### Biaxial strain in the (11-20) plane needed to reach a target density for ZnO (wurtzite)

Using SIESTA with PBEsol, we look for the biaxial strain in the (11-20) plane at which the density of ZnO (wurtzite) comes to 5.654 g/cm³, to within 0.006 g/cm³. Runs are possible only at -1, 0, +1 and +2 %.

A first calculation at 0 % returns 5.741 g/cm³. The value so far is too high. Since stretching a crystal usually lowers its density, the next run moves to +2 %, which gives 5.650 g/cm³. The target of 5.654 g/cm³ is met within the tolerance, and the search is complete after two runs. Between the runs, an interpolation places exactly 5.654 g/cm³ at about +1.91 %.